Target: a density of states near the Fermi level of 0.96 states/eV per atom, within 0.03 states/eV per atom. Candidates: 13 crystals of space group Pmm2 that contain nickel. Method: PBEsol in VASP, one candidate per run. Previous calculations provide the following volume per atom for the candidates.

| candidate | volume per atom (Å³) |
|---|---|
| CrFeCoNi | 10.5 |
| Al5Ni2AgRu | 15.8 |
| FeNi6Pt | 11.2 |
| Ni2WMo | 12.8 |
| MnNiAs | 12.6 |
| FeNi2Pd | 11.8 |
| Fe4Ni2PdPt | 12.1 |
| Ni3Cu3Sn2 | 13.0 |
| MnNi6Pt | 11.3 |
| MnCoNi5Os | 11.1 |
| Ni3Cu3Sb2 | 13.2 |
| CdNiPd2 | 14.6 |
| FeNi | 10.8 |

The choice of the next candidate follows a trend from earlier results for crystals of space group Pmm2 that contain nickel: where the volume per atom is larger, the density of states near the Fermi level is mostly lower.

1. The search starts with Ni2WMo, which gives 0.84 states/eV per atom.
2. The result falls short of the target. Next comes FeNi2Pd, whose volume per atom is smaller at 11.8 Å³. Result: 0.79 states/eV per atom.
3. FeNi2Pd moved the value away from the target. The volume per atom is therefore not the only factor, and the search continues. Since the value is below the target, the search moves to a smaller volume per atom. FeNi, at 10.8 Å³, yields 0.87 states/eV per atom.
4. Since the value is below the target, the search moves to a smaller volume per atom. CrFeCoNi, at 10.5 Å³, yields 0.98 states/eV per atom.

With 0.98 states/eV per atom, CrFeCoNi meets the target. The search ends after four runs.